Searching among elemental crystals for a wanted Fermi velocity

This section searches 12 elemental crystals for one with a Fermi velocity of 2.58 ×10⁵ m/s. A deviation of 0.30 ×10⁵ m/s is allowed. Each candidate is calculated separately with rev-vdW-DF2 in VASP 6.6.1.

Earlier calculations give the volume per atom for every candidate. We collect them in the following table.

```
candidate	volume per atom (Å³)
Mg (hcp)	22.640
Rb (I4/mmm)	85.646
Rb (bcc)	85.646
Mn (bcc)	10.648
Rb (fcc)	85.867
Ta (fcc)	18.488
Hf (fcc)	21.858
Se (C2/m)	22.763
Pb (hcp)	30.829
Pd (hcp)	14.995
V (bcc)	13.185
Nb (bcc)	17.998
```

Among elemental crystals, a larger volume per atom mostly goes with a higher Fermi velocity. This is known from earlier results. It helps us choose the next candidate.

1. First, Rb (bcc) is calculated. The result is 7.23 ×10⁵ m/s.
2. Since the value is too high, the search moves to a smaller volume per atom. The next candidate is Pb, with 30.829 Å³. It gives 10.13 ×10⁵ m/s.
3. Against the rule of thumb, Pb moved the result away from the target. This shows that the volume per atom is not all that counts. The search is not finished yet. Since the value is too high, the search moves to a smaller volume per atom. The next candidate is Mn, with 10.648 Å³. It gives 2.79 ×10⁵ m/s.

The search ends with Mn. Its value of 2.79 ×10⁵ m/s meets the target.